The question was which of 11 crystals that contain tin would reach a shear modulus of 34.86 GPa, to within 0.90 GPa. To answer it, the shear modulus was calculated for one candidate after another with GFN1-xTB, using tblite.

Before the search, the volume per atom of each candidate was collected from earlier calculations:

| candidate | structure | volume per atom (Å³) |
|---|---|---|
| Si6Ge7Sn | R3 | 23.641 |
| SiSn4 | R-3m | 31.409 |
| Si6GeSnC8 | Cm | 11.606 |
| Si4Ge5Sn | Cm | 23.920 |
| Si4Ge3Sn | Fmm2 | 23.770 |
| Si14GeSn | P-4m2 | 22.617 |
| Si3Ge2Sn5 | R3m | 27.862 |
| Ge9Sn2C | Cm | 22.491 |
| Si5Sn | P31m | 23.317 |
| SiGe3Sn2 | Cmc2_1 | 26.140 |
| Si3Ge2Sn | Cm | 24.108 |

Among crystals that contain tin, a larger volume per atom had mostly come with a lower shear modulus in earlier results, so this trend was followed when picking candidates.

The first calculation was for Si4Ge3Sn, and the result was 36.09 GPa.

The value was too high. The next candidate therefore had a larger volume per atom: Si3Ge2Sn, with 24.108 Å³, which gave 35.36 GPa.

Si3Ge2Sn met the target with 35.36 GPa, after two runs.